Crystals of space group Pbam that contain oxygen screened for a target lattice parameter a

Which of 10 crystals of space group Pbam that contain oxygen has a lattice parameter a of 5.514 Å, within 0.040 Å? To answer this, the lattice parameter a is calculated with r2SCAN in VASP for one candidate after another. The table below lists the mean atomic mass of each candidate, which is already known.

```
candidate  mean atomic mass (u)
Ba2PbO4                      78
Nb2O5                        38
V2O5                         26
Ta2O5                        63
Ca2GeO4                      31
Mg2SiO4                      20
Ca2HfO4                      46
Sr2Mn2O5                     41
PbZrO3                       69
Cd2PbO4                      71
```

Earlier results for crystals of space group Pbam that contain oxygen show that those with a higher mean atomic mass mostly have a larger lattice parameter a. This guides the choice of candidates. First, Cd2PbO4 is calculated, giving 5.710 Å. Since the value is too high, the next choice is Ta2O5, with a lower mean atomic mass of 63 u. The result is 5.643 Å. A linear estimate from the last two results places the target near a mean atomic mass of 48 u. The closest remaining candidate is Ca2HfO4 (46 u), which gives 5.719 Å. For Ca2HfO4, the value moved away from the target rather than toward it. The mean atomic mass is therefore not all that counts, and the search goes on. Since the value is too high, the next choice is Nb2O5, with a lower mean atomic mass of 38 u. The result is 5.508 Å. That value is close enough to 5.514 Å, so this crystal is the one sought, found after four runs.